Searching films with (100) faces for a target electron affinity

Among 8 films with (100) faces, we seek one whose electron affinity is 1.2 eV, within 0.1 eV. Calculations with BLYP in SIESTA check the candidates one at a time. The structures themselves were not relaxed here. That was done before, with PBEsol.

The band gap of every candidate is already known from earlier calculations. Here they are.

```
candidate,crystal structure,film,band gap (eV)
NbGaO4(100),I-4m2,5.7 Å,1.9
GaCuO2(100),Pna2_1,8.0 Å,0.4
Na5Br2Cl3(100),C2/m,13.6 Å,4.7
NbCoO4(100),C2/m,5.8 Å,0.2
Al3As2P(100),I-4m2,4.0 Å,2.1
KCu3S2(100),C2/m,19.8 Å,0.6
BaCdPF(100),P4/nmm,6.4 Å,0.9
TiO2(100),C2/m,11.7 Å,2.8
```

A rule of thumb guides the next pick. In earlier results for films with (100) faces, those with a larger band gap mostly have a smaller electron affinity. The first candidate is TiO2(100). Its electron affinity comes out at 4.3 eV. Too high. Na5Br2Cl3(100) has a larger band gap, namely 4.7 eV, so it comes next. It gives 1.2 eV. That is close enough to 1.2 eV. The search among the crystals ends here.